At which biaxial strain in the (001) plane does the volume per atom of Ba2HfTiO6 (P4/mmm) reach 13.226 Å³, within 0.030 Å³? Calculations with PET-OMAD-S+D3(BJ) in UPET 0.3.1 should answer this. Only a fixed set of settings can be run here: 0, +1, +2 and +3 %.

Run one is at +1 % and yields 13.410 Å³. So far the result is too high. We know that stretching a crystal usually gives it more volume. That points to 0 %, which gives 13.215 Å³. Close enough to the target of 13.226 Å³. The search ends after two runs. For exactly 13.226 Å³, interpolation between the runs gives roughly +0.06 %.